In this example we wanted to know at which pressure the minimum optical phonon frequency of KNa2CuO2 (I4mm) reached 123 cm⁻¹, within 1 cm⁻¹. We answered this with PBEsol calculations in VASP. We restricted ourselves to 0, 4, 8 and 12 GPa, because no calculations could be carried out at any other setting.

As a starting point we chose 0 GPa. The result was 93 cm⁻¹. We had started at one end of the range, and the result there was already too low. Because no setting lay further out on that side, the search could only continue in the other direction. The next run used 8 GPa and returned 126 cm⁻¹. Since the target fell between the values at 0 GPa and 8 GPa, the next run was at 4 GPa, in between. The result was 123 cm⁻¹. The value lay within the tolerance, and the search was complete after three runs.